### Biaxial strain in the (100) plane needed to reach a target volume per atom in PtSi (Pnma)

We look for the biaxial strain in the (100) plane at which the volume per atom of PtSi (Pnma) equals 15.441 Å³, allowing a tolerance of 0.020 Å³. The answer comes from calculations with PET-OMat-S in UPET. The runs were limited to 0, +1, +2 and +3 %, and any answer has to be chosen from among these settings.

A first calculation at 0 % yields 15.311 Å³.

The value so far is too low. Since stretching a crystal usually gives it more volume, the next setting to try is +2 %, which gives 15.574 Å³.

A linear estimate from the last two results puts the target near +1.0 %. We run the closest available setting, +1 %, and obtain 15.439 Å³.

This is close enough to 15.441 Å³ to stop, after three runs in total.